Target: a maximum zone-centre phonon frequency without LO shift of 233.0 cm⁻¹, within 10.0 cm⁻¹. Candidates: 13 crystals that contain manganese. Method: PET-OMat-S in UPET 0.3.1, one candidate per run.

The mean atomic mass of every candidate is already known and is listed below.

| candidate | mean atomic mass (u) |
|---|---|
| Mn4H5 (P-42m) | 25 |
| Mn2NiAgSb2 (R3m) | 87 |
| MnCrP8 (C2) | 35 |
| Mn2Cd4Se3S3 (P3m1) | 74 |
| Mn2FeTe3 (R32) | 91 |
| Ba2MnHgS4 (P4/mmm) | 82 |
| NbMnBi2 (P-3m1) | 141 |
| MnFe2Pt3 (P4/mmm) | 125 |
| TiMnP2 (P-3m1) | 41 |
| MnInNiPt (F-43m) | 106 |
| YMn2Sb2 (P-3m1) | 88 |
| Mn2Fe3Ni3 (Pmm2) | 57 |
| MnCd3S4 (Amm2) | 65 |

Earlier results for crystals that contain manganese show that those with a higher mean atomic mass mostly have a lower maximum zone-centre phonon frequency without LO shift. This guides the choice of candidates.

1. First, MnCd3S4 is calculated. Result: 283.4 cm⁻¹.
2. The result exceeds the target. Next comes Mn2Cd4Se3S3, whose mean atomic mass is higher at 74 u. Result: 298.6 cm⁻¹.
3. The result for Mn2Cd4Se3S3 runs against the expected trend. The mean atomic mass does not fully determine the outcome. Further candidates follow. Since the value is above the target, the search moves to a higher mean atomic mass. Ba2MnHgS4, at 82 u, yields 330.6 cm⁻¹.
4. Ba2MnHgS4 moved the value away from the target. The mean atomic mass is therefore not the only factor, and the search continues. Since the value is above the target, the search moves to a higher mean atomic mass. Mn2FeTe3, at 91 u, yields 172.5 cm⁻¹.
5. By a linear estimate, the target corresponds to a mean atomic mass of about 88 u. Among the remaining crystals, YMn2Sb2 at 88 u is closest. It gives 197.5 cm⁻¹.
6. Since the value is below the target, the search moves to a lower mean atomic mass. Mn2NiAgSb2, at 87 u, yields 226.0 cm⁻¹.

The crystal meets the criterion, so no further candidate is needed. Total: six runs.